To find a crystal with a bulk modulus of 202.91 GPa (within 7.00 GPa) among 12 crystals of space group Amm2 that contain tungsten, I ran PET-OMAD-S calculations in UPET, one candidate after another. Here are the formation energies of the candidates, as known from previous calculations:

| candidate | formation energy (eV/atom) |
|---|---|
| VW2CN2 | -0.53 |
| WMoSi2Ge2 | -0.31 |
| Nb3Zn4W3 | 0.18 |
| Ti4NbW2MoSi8 | -0.43 |
| ZrWSi3Ge | -0.36 |
| Ta3WMo2 | -0.08 |
| NbW2CN2 | -0.52 |
| Ta3W3B2P2 | -0.49 |
| ZrWSi2Ge2 | -0.30 |
| TaW2CN2 | -0.52 |
| NbWSi3Ge | -0.42 |
| NbWSi2Ge2 | -0.34 |

For crystals of space group Amm2 that contain tungsten, previous results suggest that where the formation energy is higher, the bulk modulus is mostly lower. I let that guide the search. The search began with VW2CN2, giving 346.20 GPa. Being above the target, this pointed towards a higher formation energy, so I took Ta3WMo2 next, with a formation energy of -0.08 eV/atom, and got 220.50 GPa. Too high, so I moved to a crystal with a higher formation energy, namely Nb3Zn4W3 (0.18 eV/atom), which gave 205.31 GPa. This crystal fits the target, so no further candidates needed checking.